Question: at which strain along [0001] under uniaxial stress does the phonon-limited electron mobility at 300 K along the stress of GaAlP2 (P3m1) reach 454.7 cm²/(V s), within 6.0 cm²/(V s)? We answer this with PBEsol calculations in Quantum ESPRESSO 7.5. For the mobility, the bands were fitted to HSE06 in VASP, and the electron–phonon couplings come from a GGA in Quantum ESPRESSO. Runs can be done at -2, -1, 0, +1 and +2 % and nowhere else. Any answer has to come from one of these settings.

Starting point: -1 %. This gives 295.1 cm²/(V s).

The value is below the target. To find the direction, a second run is made at +1 %. The result is 456.1 cm²/(V s).

This value is close enough to the target of 454.7 cm²/(V s). The search took two runs.

For exactly 454.7 cm²/(V s), interpolation gives a setting of about +0.98 %.